We have 8 crystals of space group P3m1 that contain ruthenium. We want one whose Fermi velocity is 3.54 ×10⁵ m/s, give or take 0.03 ×10⁵ m/s. Candidates are calculated one by one with PBE in CP2K. The mean atomic mass is already known for every candidate. It is listed below.

| candidate | mean atomic mass (u) |
|---|---|
| RuWC2 | 77.2 |
| RuMoN2 | 56.3 |
| NiCuRu | 74.4 |
| NiCuRu2 | 81.1 |
| NiIrRu2 | 113.3 |
| TaRuW | 155.3 |
| NiRhRu2 | 90.9 |
| NiPtRu2 | 114.0 |

Among crystals of space group P3m1 that contain ruthenium, a higher mean atomic mass mostly goes with a higher Fermi velocity. We use this to choose the next candidate.

Our first choice is RuWC2. The calculation gives 2.99 ×10⁵ m/s. That is too low. So we pick a crystal with a higher mean atomic mass: NiIrRu2, whose mean atomic mass is 113.3 u. It gives 3.81 ×10⁵ m/s. The last two results, joined by a straight line, point to a mean atomic mass of roughly 101.4 u. Next: NiRhRu2 (90.9 u), result 3.24 ×10⁵ m/s. The search ends here without a match. The results so far and the rule behind the search suggest that the wanted crystal should have a mean atomic mass between 90.9 u and 113.3 u. None of the untried candidates falls in that range. The closest result was that of NiIrRu2, at 3.81 ×10⁵ m/s.